The aim here is to find the pressure at which TiRuO3 (R3c) has a lattice parameter a of 4.8285 Å, within 0.0040 Å. The lattice parameter a was calculated with r2SCAN in VASP. The setting can take only the values 0, 2.5, 5 and 7.5 GPa, and no other values were available for the calculations.

Starting at 0 GPa, we obtain 4.8800 Å.

Our value is too high. We know that pressure usually shortens the lattice parameters, so the next setting to try is 2.5 GPa, and it yields 4.8546 Å.

A straight line through the last two runs reaches the target at about 5.1 GPa. The nearest available setting is 5 GPa, which gives 4.8303 Å.

With this, the target of 4.8285 Å is met within the tolerance, and the search is finished after three runs.